**Which of the crystals of space group P6_3/mmc that contain platinum has the maximum atomic spin moment we need**

Here is the search for a maximum atomic spin moment of 6.87 μB, within 0.01 μB, among 9 crystals of space group P6_3/mmc that contain platinum. The maximum atomic spin moment was calculated for one candidate at a time, with PBE+U in VASP. The table below gives the volume per atom for each candidate, taken from earlier calculations.

| candidate | volume per atom (Å³) |
|---|---|
| GdZrPt6 | 17.25 |
| EuIn4Pt4 | 21.42 |
| EuGa4Pt4 | 19.12 |
| EuAl9Pt | 18.93 |
| EuNiPt2Ge2 | 18.72 |
| EuIn2Tl2Pt4 | 22.14 |
| EuPt4Sn4 | 22.64 |
| EuAl2In2Pt4 | 20.14 |
| Gd3NiPt6C2 | 16.34 |

I chose candidates with one trend in mind: in earlier results for crystals of space group P6_3/mmc that contain platinum, those with a larger volume per atom tend to have a smaller maximum atomic spin moment.

For EuNiPt2Ge2, the first candidate, the maximum atomic spin moment came out as 6.71 μB.

The value falls short, which calls for a smaller volume per atom. Gd3NiPt6C2, with 16.34 Å³, gave 6.99 μB.

A straight line through the last two results puts the target at a volume per atom of about 17.36 Å³. Of those left, GdZrPt6 comes nearest with 17.25 Å³, and it gave 6.87 μB.

So this is the crystal in question, and the search ended after three runs.